Tuning the density of GaCu6Sn (Pmm2) through the biaxial strain in the (001) plane

For GaCu6Sn (Pmm2), we look for the biaxial strain in the (001) plane that brings the density to 9.056 g/cm³, allowing a deviation of 0.010 g/cm³, and we do so by running PBEsol calculations in VASP. In answering this, we are restricted to the settings at which a run can be made, namely -1.6, -0.8, 0, +0.8 and +1.6 %.

At +1.6 %, the first calculation gives a value of 8.996 g/cm³. To correct a value that is too low, we use the fact that stretching a crystal usually lowers its density. It points to +0.8 % as the next setting, for which we find 9.061 g/cm³.

Since this is within the tolerance of the target, the search ends at this point. By interpolation between the runs, we can place the exact value of 9.056 g/cm³ at roughly +0.862 %.